The aim of this search is a bulk modulus of 137.58 GPa within 5.00 GPa among 11 crystals that contain strontium. The bulk modulus of each candidate was calculated individually with PBE in GPAW 26.7.0.

The table below gives the formation energy of every candidate, taken from earlier calculations.

| candidate | structure | formation energy (eV/atom) |
|---|---|---|
| K5SrCaP3 | I-4m2 | -0.5146 |
| SrIn2As2 | P6_3/mmc | -0.6199 |
| Sr2HfPbO6 | Fm-3m | -2.4487 |
| SrSn3 | Cu3Au type | -0.3736 |
| Sr2AsH | P4/mmm | -0.8495 |
| BaSrZr2O6 | Fm-3m | -3.2721 |
| Ba2SrO3 | P-3m1 | -2.5244 |
| SrTe | rock salt | -1.7406 |
| Sr2TiSnO6 | Fm-3m | -2.6461 |
| SrAgHSe | P4/nmm | -0.7807 |
| Sr2Ta2O7 | Fd-3m | -2.9820 |

Earlier results for crystals that contain strontium show that those with a higher formation energy mostly have a lower bulk modulus. I used this to guide the choice of the next candidate.

The first candidate is SrIn2As2, whose bulk modulus comes out as 44.21 GPa.

The value is below the target. Moving to a lower formation energy, I calculated Sr2HfPbO6, whose formation energy is -2.4487 eV/atom, and found 137.55 GPa.

That is within the tolerance of the target, and I stopped the search at this crystal.